Out of 12 crystals of four elements, the goal is one with a formation energy of -0.529 eV/atom, within 0.100 eV/atom. Candidates are calculated one after another with r2SCAN in GPAW 26.7.0. The table below gives the known mean atomic mass of each candidate.

```
candidate   structure  mean atomic mass (u)
CdHg2SnTe4       Pmmm                142.84
PtSnSeS3         Ima2                 81.49
InCdSbS           R3m                 95.26
ScTa2InO8          P2                 54.14
Y2GaInS6        P-6m2                 55.47
Mg2CdWO6         Imm2                 44.09
In2CdGeBi4      I-42m                156.32
Cs2LiLuCl6       R-3m                 66.04
NaCu4Se3S        P3m1                 60.68
NaLiAu2Ge2       Imm2                 94.86
Ba2ZnWO6        Fm-3m                 61.99
TaNbMoP3         Amm2                 77.12
```

Among crystals of four elements, a higher mean atomic mass has mostly gone together with a higher formation energy in earlier results, and we can use that to pick candidates.

1. The calculation for Cs2LiLuCl6, the first candidate, gives -2.444 eV/atom.
2. That is too low, so the next candidate should have a higher mean atomic mass: CdHg2SnTe4, with 142.84 u. It gives -0.213 eV/atom.
3. Too high. A lower mean atomic mass should help, so InCdSbS is next, with a mean atomic mass of 95.26 u, and it gives -0.469 eV/atom.

So this crystal is the one, found after three runs.